## Sr6ZnRu2O12 (C2/m) and the pressure needed for a target density

We look for the pressure that brings the density of Sr6ZnRu2O12 (C2/m) to 5.98 g/cm³, within 0.02 g/cm³, using PET-OMat-S+D3(BJ) calculations in UPET 0.3.1. Only the settings 0, 3, 6 and 9 GPa are available for calculation.

The first run, at 0 GPa, gives 5.58 g/cm³. The current value is too low. It is known that pressure raises the density, so the search shifts to 3 GPa and finds 5.73 g/cm³.

A linear estimate from the last two results points to about 8.0 GPa. We run the closest setting, 9 GPa, and get 5.99 g/cm³. That is within the tolerance, so the search stops here.